## Screening crystals of space group I4mm by maximum zone-centre phonon frequency without LO shift

Which of 8 crystals of space group I4mm has a maximum zone-centre phonon frequency without LO shift of 631.1 cm⁻¹, within 20.0 cm⁻¹? Candidates are calculated one by one with CHGNet 0.3.0 in the chgnet package.

For each candidate, volume per atom is already known from earlier calculations:

```
candidate  volume per atom (Å³)
HfWO5                      19.5
Sr3ZrHfO7                  15.2
SrCrInO4                   12.9
Sr3HfVO7                   14.1
ZrWO5                      20.0
TiWO5                      17.7
Sr3FeTeO7                  14.6
WPbO5                      20.3
```

For crystals of space group I4mm, a larger volume per atom has mostly gone with a higher maximum zone-centre phonon frequency without LO shift in earlier results. That trend steers the selection. Starting with HfWO5, the maximum zone-centre phonon frequency without LO shift comes out as 1001.3 cm⁻¹. This is too high, so a crystal with a smaller volume per atom comes next: Sr3HfVO7, whose volume per atom is 14.1 Å³. It gives 633.8 cm⁻¹. Match found after two runs: this is the crystal that was sought.